### Finding the share of S replaced by Cl at which Mo3SeS5 (Cm) reaches a set lattice parameter c

The task is to find the share of S replaced by Cl at which Mo3SeS5 (Cm) has a lattice parameter c of 9.5525 Å, within 0.0030 Å. The runs use PET-OMat-S+D3(BJ) in UPET. Only the following settings are available: 0, 6.67, 10 and 20 %.

Run one is made at 20 % and gives 9.6147 Å. At the outermost setting the value was already too high. The remaining settings therefore all lie on one side, and 6.67 % comes next, giving 9.5739 Å. Right direction, too short a step: 0 % is tried next and gives 9.5540 Å. Since this lies within the tolerance of the target value, no further runs are needed.

Below is a summary of all runs, kept in the order in which they were performed.

| share replaced (%) | c (Å) |
|---|---|
| 20 | 9.6147 |
| 6.67 | 9.5739 |
| 0 | 9.5540 |